For Bi2Te3 (R-3m), the lattice parameter a depends on the share of Bi replaced by Sb. Runs with PBE+D3(BJ) in VASP 6.6.1 find the share of Bi replaced by Sb that gives 4.269 Å, within 0.006 Å. Runs are possible only at 0, 12.5, 50, 87.5 and 100 %.

First run at 87.5 %. Result: 4.288 Å.

The value so far is too high. A second run follows at 100 %, to see which way to go. Result: 4.273 Å. This lies within the tolerance. The search is complete after two runs.